Task: among 8 crystals of space group P3_121, find one with a density of 4.154 g/cm³ to within 0.100 g/cm³. Candidates are calculated one after another with SevenNet-l3i5+D3(BJ) in SevenNet 0.13.0.

Here is the mean atomic mass for every candidate, known before the search:

```
candidate  mean atomic mass (u)
GeO2                       34.9
SiO2                       20.0
Se                         79.0
Te                        127.6
BeF2                       15.7
AlAsO4                     27.7
CO2                        14.7
SnO2                       50.2
```

The choice is guided by earlier results for crystals of space group P3_121, where a higher mean atomic mass mostly came with a higher density.

The first run is SiO2, giving 2.636 g/cm³.

That falls short. Trying a higher mean atomic mass with SnO2 (50.2 u) gives 5.144 g/cm³.

A straight line through the last two results puts the target at a mean atomic mass of about 38.3 u. Of those left, GeO2 (34.9 u) is closest, and it gives 4.208 g/cm³.

That matches 4.154 g/cm³ within the tolerance, so this is our crystal.